Selecting from crystals that contain gallium by bulk modulus

We now ask which of 12 crystals that contain gallium has a bulk modulus of 83.6 GPa, within 6.0 GPa, calculating the bulk modulus for one candidate at a time with r2SCAN in GPAW 26.7.0. The following table summarises the volume per atom for all candidates, as obtained in earlier calculations.

```
candidate        structure  volume per atom (Å³)
GaP                   Pa-3                 18.94
MnGaCo2            Heusler                 11.53
AlGaInSb3             P3m1                 30.93
Ga5BAs6               P3m1                 21.40
AlGaSbP               Pmm2                 24.55
Al2GaCd3As3Se3          Cm                 25.42
Ga2TeSeS                Cc                 27.53
YGa3            Cu3Au type                 19.06
GaIn2AsP2             Imm2                 24.68
SrGaGeH               P3m1                 19.30
AlGaInAs3             P3m1                 24.67
GaRu3           Cu3Au type                 13.77
```

For crystals that contain gallium, earlier results suggest that the volume per atom and the bulk modulus tend to move in opposite directions: a larger volume per atom mostly comes with a lower bulk modulus. This helps us choose among the candidates.

1. The first candidate is YGa3, and the calculation gives a bulk modulus of 74.7 GPa.
2. As the last result is too low, we pick GaP, whose volume per atom of 18.94 Å³ is smaller, and find 84.5 GPa.

With this result inside the tolerance, we have found the crystal we were looking for.